The aim here is a volume per atom of 17.900 Å³ for ZrTi2Zn2Sn2 (Fmmm), accurate to 0.040 Å³, and the setting to vary is the biaxial strain in the (010) plane. All runs use PBE in VASP. The calculations are limited to a fixed set of settings, namely -3, -2, -1 and 0 %, and no values in between are available.

The first calculation is done at 0 %. It gives 18.734 Å³.

The value so far is too high. Since stretching a crystal usually gives it more volume, the next setting should lie on the side this indicates, and so we take -1 %, which gives 18.445 Å³.

From a linear estimate based on the last two runs, the target should lie near -2.9 %. The run at -3 %, as close as the settings allow, gives 17.881 Å³.

The result is close enough to the target of 17.900 Å³, and no further runs are needed.

It helps to have the runs side by side, so here they are in the order in which they were performed.

| strain (%) | volume per atom (Å³) |
|---|---|
| 0 | 18.734 |
| -1 | 18.445 |
| -3 | 17.881 |